For NaLiS2 (P6_3/mmc), we search for the biaxial strain in the (0001) plane at which the in-plane stress equals 2.00 GPa within 0.20 GPa. All runs use PBEsol in GPAW 26.7.0. Only -3, -1.5, +1.5 and +3 % are available as settings for the runs.

A first run at -1.5 % returns -1.24 GPa. The current result is too low. We use the fact that more stretching needs more tensile stress and choose +1.5 % as the next setting. This run gives 1.10 GPa. The linear estimate from the last two runs points to about +2.7 %. We run at +3 %, the closest available setting, and obtain 2.09 GPa. This matches the target 2.00 GPa within the tolerance, so no further run is needed. The search uses three runs.